Using SCAN in VASP 6.6.1, I went through 13 crystals of space group P3m1 one at a time to find one with a density of 4.7 g/cm³, allowing 0.2 g/cm³. The mean atomic mass of each candidate was already known and is listed below.

| candidate | mean atomic mass (u) |
|---|---|
| GaIn3N4 | 58.8 |
| La2MgAu2Sn | 135.8 |
| MgSiAs2 | 50.6 |
| Mg4Te3Se | 69.9 |
| AlIn3N4 | 53.4 |
| MgGeAs2 | 61.7 |
| Hg4Se3S | 133.9 |
| Al2PN | 24.7 |
| SrAlSiH | 35.9 |
| Al3SbAsP | 51.4 |
| MgSnAs2 | 73.2 |
| GeSn | 95.7 |
| MgZnTe2 | 86.2 |

For crystals of space group P3m1, a higher mean atomic mass had mostly gone with a higher density in earlier results. I chose candidates with that in mind. The first candidate was SrAlSiH, and its density came out as 3.1 g/cm³. Since the value was too low, I went for Mg4Te3Se, with a higher mean atomic mass of 69.9 u. It came out at 3.7 g/cm³. Joining the last two results with a straight line gave about 126.6 u for the mean atomic mass needed. I picked Hg4Se3S (133.9 u), the nearest one left, and got 7.9 g/cm³. The last two points, on a straight line, pointed to a mean atomic mass of about 85.1 u. Among the remaining crystals, MgZnTe2 with 86.2 u was closest. It gave 4.6 g/cm³. With this crystal inside the tolerance, the search was complete after four runs.